## Finding the strain along [010] under uniaxial stress at which WP2 (C2/m) reaches a target uniaxial stress

For WP2 (C2/m), the strain along [010] under uniaxial stress is sought at which the uniaxial stress comes to -2.6 GPa, with a tolerance of 0.3 GPa. Each run is a PET-OMat-S calculation in UPET. Calculations are available only at -1.6, -0.8, +0.8 and +1.6 %.

The initial run is made at +0.8 % and gives 1.7 GPa. So far the value is too high. It is known that more stretching needs more tensile stress. The next run accordingly used -1.6 % and obtained -2.8 GPa. This meets the target -2.6 GPa within the tolerance, and no further run is needed. By interpolation between the runs, the setting for exactly -2.6 GPa is about -1.493 %.